Screening crystals that contain aluminium by band gap

Among 13 crystals that contain aluminium, one with a band gap of 0.77 eV, within 0.10 eV, is sought. Each candidate gets a separate PBEsol+D3 calculation in GPAW. The geometries used here were relaxed with r2SCAN in an earlier step.

For guidance, the mean atomic mass of each candidate is given here.

| candidate | mean atomic mass (u) |
|---|---|
| Al2InSi3C3N3 (P31m) | 27.6 |
| InAlSb2 (R3m) | 96.3 |
| KAlSiO4 (P31c) | 22.6 |
| AlGa2InO6 (R3) | 37.7 |
| Al2In4SbAs5 (Cm) | 84.1 |
| KAlSnO4 (P31c) | 35.5 |
| Al2SbP (R3m) | 51.7 |
| AlGa2N3 (Imm2) | 34.7 |
| AlIn7Sb2As6 (Pm) | 95.2 |
| AlInSbAs (P3m1) | 84.6 |
| Al3GaSb2AsP (Pm) | 62.5 |
| GaAlN2 (Cm) | 31.2 |
| Al2Ga3In4BSb10 (C2) | 97.5 |

Within crystals that contain aluminium, earlier results indicate that the band gap is mostly smaller where the mean atomic mass is higher. This guides which candidate comes next.

1. The search starts with AlIn7Sb2As6, which gives 0.00 eV.
2. Below the target. Next is Al2In4SbAs5, whose mean atomic mass is lower at 84.1 u, giving 0.00 eV.
3. Since the result lies below the target, Al3GaSb2AsP comes next, with a lower mean atomic mass of 62.5 u. Its value is 0.76 eV.

With this result, the crystal sought is found after three runs.